Screening yttrium-doped crystals that contain hafnium for a chosen substitution energy

I looked for a crystal among 13 yttrium-doped crystals that contain hafnium whose substitution energy is 0.654 eV to within 0.090 eV, computing one at a time with PET-OMat-S in UPET.

Each candidate's distance to the site's neighbours, from earlier calculations:

\begin{tabular}{lrrr}
\hline
candidate & crystal structure & defect & mean distance to neighbours (Å) \\
\hline
HfIr3 & Cu3Au type & Y-doped, cell of 32 atoms & 2.860 \\
Hf4BiAsP2 & P-6m2 & Y-doped, cell of 32 atoms & 2.668 \\
HfN & rock salt & Y-doped, cell of 32 atoms & 2.340 \\
Zr3HfC4 & Cmmm & Y-doped, −2.4\% biaxial strain in the (110) plane, cell of 32 atoms & 2.386 \\
ScHf3 & P6\_3/mmc & Y-doped, cell of 24 atoms & 3.221 \\
Zr2HfTiO8 & C222 & Y-doped, cell of 36 atoms & 2.219 \\
ZrHfO4 & P2\_1 & Y-doped, cell of 24 atoms & 2.284 \\
ZrHf2SnO8 & Pmmm & Y-doped, cell of 24 atoms & 2.233 \\
HfSiO4 & I4\_1/amd & Y-doped, cell of 36 atoms & 2.301 \\
SrHfO3 & I4/mcm & Y-doped, cell of 30 atoms & 2.614 \\
HfSiC2 & R3m & Y-doped, +2.25\% biaxial strain in the (0001) plane, cell of 28 atoms & 2.307 \\
HfW2 & cubic Laves & Y-doped, cell of 24 atoms & 3.225 \\
ZrHf & WC type & Y-doped, −3\% biaxial strain in the (0001) plane, cell of 36 atoms & 3.168 \\
\hline
\end{tabular}

Going by past results for yttrium-doped crystals that contain hafnium, those with a larger distance to the site's neighbours mostly show a lower substitution energy, and the candidate is chosen accordingly.

Starting with Y-doped Hf4BiAsP2: -0.657 eV. As the value fell short of the target, Y-doped Zr2HfTiO8, whose distance to the site's neighbours is smaller at 2.219 Å, was calculated next and gave 1.638 eV. A straight line through the last two results puts the target at a distance to the site's neighbours of about 2.412 Å. Closest among those left is Y-doped Zr3HfC4 (2.386 Å), which gives 2.281 eV. Y-doped Zr3HfC4 breaks the rule of thumb and moves away from the target. The distance to the site's neighbours isn't everything. Since the value is too high, the next candidate is Y-doped SrHfO3, whose distance to the site's neighbours is larger (2.614 Å). Result: 0.742 eV. That is the one, so no further candidates need to be checked.